At what biaxial strain in its plane does the band gap of Mo2SeS3 (single layer) come to 1.05 eV, within a tolerance of 0.04 eV? This is settled by calculations at the MS2 level in GPAW 26.7.0. All structures had been relaxed beforehand at the r2SCAN level. Calculations are, however, available only at -2.4, -1.2, 0, +1.2 and +2.4 %, so the answer must be drawn from these settings alone.

At -1.2 %, the calculation yields 1.71 eV. The result lies above the target, but one run cannot indicate the direction to move. A second run at 0 % gives 1.56 eV. The direction was correct and the distance insufficient. A run at +2.4 %, further along, gives 1.04 eV. This falls within the tolerance, and the search concludes after three runs.